For YN (rock salt), we search for the strain along [110] under uniaxial stress that yields a transverse strain of -0.15 % within 0.03 %, running RPBE calculations in SIESTA. We restrict the runs to -1.6, -0.8, +0.8 and +1.6 %, and no intermediate settings are computed.

Starting at -0.8 %, we find 0.15 %.

The current result is too high, and a crystal that is stretched in one direction usually shrinks across it. The next run therefore uses +0.8 % and yields -0.15 %.

With this result inside the tolerance, the search concludes.